## Which biaxial strain in the (001) plane gives Y4Sc2GaInN8 (Cm) the wanted density

The aim was to find the biaxial strain in the (001) plane at which the density of Y4Sc2GaInN8 (Cm) reached 6.05 g/cm³, within 0.02 g/cm³. Calculations with PBEsol in VASP were used. Runs were possible only at -3.6, -2.4, -1.2 and 0 %.

A first calculation at -3.6 % returned 6.32 g/cm³. The last value came out too high. As stretching a crystal usually lowers its density, the appropriate side was clear, and -1.2 % produced 6.11 g/cm³. A linear estimate from the last two runs put the target near -0.5 %. The run at 0 %, the closest setting available, gave 6.01 g/cm³. No setting met the tolerance. The target of 6.05 g/cm³ lay between the results for -1.2 % and 0 %, two neighbouring settings, but neither result came within the tolerance. The closest was 0 %, at 6.01 g/cm³. A linear interpolation between the two results reached the target at about -0.5 %.